### Searching among crystals that contain zinc for a given minimum direct gap

The task is to find, among 11 crystals that contain zinc, a crystal with a minimum direct gap of 2.0 eV, to within 0.1 eV. Each candidate is calculated separately with WC in GPAW. Before these calculations, each structure had been relaxed with r2SCAN. Each candidate comes with a known mean atomic mass, as listed here.

```
candidate    structure  mean atomic mass (u)
ZnPbS2             R3m                    84
Zn4Te3Se         P-4m2                    90
ZnSn2O3           C2/m                    58
Sr2ZnN2         I4/mmm                    54
MgZnSeS           P3m1                    50
MgZnO2          Pmc2_1                    30
Ba2ZnN2         I4/mmm                    74
Zn5HgTe6            Cm                   108
CdZnS2            P3m1                    60
Mg3Zn2CdTe6       P31m                    90
ZnSnPbSe4          I-4                   101
```

We can make use of earlier results for crystals that contain zinc. In those, the mean atomic mass and the minimum direct gap mostly move in opposite directions, so a higher mean atomic mass points to a smaller minimum direct gap.

The first candidate is ZnPbS2, which gives 1.5 eV. The value is below the target. We therefore choose ZnSn2O3, which has a lower mean atomic mass of 58 u, and obtain 1.7 eV. Too low. To bring the value up, we move to a lower mean atomic mass. The next candidate is MgZnSeS with 50 u, and it gives 1.8 eV. From the last two points, a straight line gives a mean atomic mass of about 34 u for the target. We pick MgZnO2, whose mean atomic mass of 30 u is nearest, and obtain 2.0 eV. That value is near enough to the target, and we stop here with this crystal.